## Which pressure gives Si5Ge4Sn (R3m) the wanted lattice parameter c

Here I determine the pressure at which Si5Ge4Sn (R3m) reaches a lattice parameter c of 48.593 Å, within 0.040 Å, by calculation with PBEsol in VASP. Runs are only possible at 0, 1, 2 and 4 GPa.

I start at 0 GPa, which gives 48.966 Å. With the value too high, I use the fact that pressure usually shortens the lattice parameters and pick 1 GPa next. This gives 48.769 Å. A straight line through the last two runs reaches the target at about 1.9 GPa. The nearest available setting is 2 GPa, which gives 48.579 Å. This is within the tolerance, so the search ends here after three runs.

The following table gathers the runs in sequence, from the first to the last.

| pressure (GPa) | c (Å) |
|---|---|
| 0 | 48.966 |
| 1 | 48.769 |
| 2 | 48.579 |